### Matching a wanted effective electron mass within a set of crystals of three elements

Among 9 crystals of three elements, a crystal with an effective electron mass of 0.28 mₑ, within 0.02 mₑ, is sought. The candidates are calculated individually with LAK in VASP.

Previous calculations give the following minimum direct gaps for the candidates.

```
candidate,structure,minimum direct gap (eV)
Hf3SnO8,C222,4.9
Ga3In2As5,Imm2,0.5
Al2SbAs,P-4m2,1.3
LuYF6,P2/m,7.9
MgSnO2,P2_1/m,3.0
Ti2Bi2O7,Fd-3m,3.2
YAlN2,P-6m2,1.0
Al2SbAs,R3m,1.0
SrHfS3,cubic perovskite,1.9
```

For crystals of three elements, previous results indicate that the effective electron mass is mostly larger where the minimum direct gap is larger. The choice of candidates is guided accordingly. The first result, for YAlN2, is 0.18 mₑ. The result is too low, so a crystal with a larger minimum direct gap is taken next: SrHfS3, with a minimum direct gap of 1.9 eV. It gives 0.29 mₑ. This is the crystal that was sought, and the search ends here.